Search over share of Ta replaced by Nb for a chosen Young's modulus of TaB2 (P6/mmm)

The target was a Young's modulus of 541.16 GPa for TaB2 (P6/mmm), within 0.20 GPa, reached by varying the share of Ta replaced by Nb. The calculations used PBEsol in VASP 6.6.1. Runs were possible only at 0, 33.3, 66.7 and 100 %.

A first calculation at 33.3 % returned 537.53 GPa. The value was below the target. With a single run the direction was unknown, so a second run followed at 100 %, giving 541.58 GPa. Since the results at 33.3 % and 100 % bracketed the target, 66.7 % was tried next and gave 540.45 GPa. Results for the neighbouring settings 66.7 % and 100 % fell on either side of 541.16 GPa, both outside the tolerance, so no setting was found. Interpolating linearly gave about 88 %. The closest run was 100 %, with 541.58 GPa.